## Finding a crystal with a chosen density among crystals that contain phosphorus

Which of 11 crystals that contain phosphorus has a density of 3.926 g/cm³, within 0.050 g/cm³? We calculate the density for one candidate at a time. Each run uses SG4 in VASP 6.6.1.

Each candidate comes with a known mean atomic mass. Here are the values.

| candidate | mean atomic mass (u) |
|---|---|
| AlGa3P4 (R3m) | 45.01 |
| GaP (rock salt) | 50.35 |
| Cd2GeSnP4 (Aem2) | 67.51 |
| AlTlAsP (R3m) | 84.31 |
| Ga3InP4 (P-43m) | 55.99 |
| AlInAsP (R3m) | 61.92 |
| Cd2Ge2AsP3 (C2) | 67.24 |
| Ga3CuP2Se2 (P-4m2) | 61.58 |
| Ga3CuP2S2 (P-4m2) | 49.85 |
| Cd2GeSnP4 (Fmm2) | 67.51 |
| Cd2GeSnP4 (P1) | 67.51 |

For crystals that contain phosphorus, earlier results link two properties. A higher mean atomic mass mostly comes with a higher density. We pick candidates with this in mind. The first calculation is for AlTlAsP. It gives 5.669 g/cm³. The last result is too high. We therefore try Ga3CuP2S2, whose mean atomic mass of 49.85 u is lower. This gives 4.333 g/cm³. Too high. We move to a lower mean atomic mass and choose AlGa3P4 (45.01 u). The result is 3.727 g/cm³. The search ends here without a match. Based on the results so far and the rule that guided the search, the wanted crystal should have a mean atomic mass between 45.01 u and 49.85 u. None of the untried candidates has a mean atomic mass in that range. The closest result was that of AlGa3P4, with 3.727 g/cm³. The search took three runs in total.